### Matching a required mean nearest-neighbour distance within crystals of space group P4/mmm

The task is to find which of 10 crystals of space group P4/mmm has a mean nearest-neighbour distance of 1.9517 Å, within 0.0200 Å. We calculate the mean nearest-neighbour distance one candidate at a time with rSCAN in VASP. The following table gives the mean atomic mass of every candidate.

```
candidate  mean atomic mass (u)
TaO2F                      58.0
NbO2F                      36.0
Sr2ScNbO6                  40.9
Al2CoNi                    42.9
VPbNO2                     60.8
TaPbNO2                    86.8
BaZrAl2O6                  37.9
NbPbNO2                    69.2
BaTi2PbO6                  53.6
TaCoRu2                   110.5
```

Within crystals of space group P4/mmm, a higher mean atomic mass mostly means a larger mean nearest-neighbour distance, as earlier results show. This trend steers the selection. The first candidate is TaCoRu2, with a mean nearest-neighbour distance of 2.6802 Å. Above target. Next comes NbO2F, with a lower mean atomic mass (36.0 u), and the result is 1.9535 Å. That result matches the target within the tolerance, and this crystal is the one the search looks for.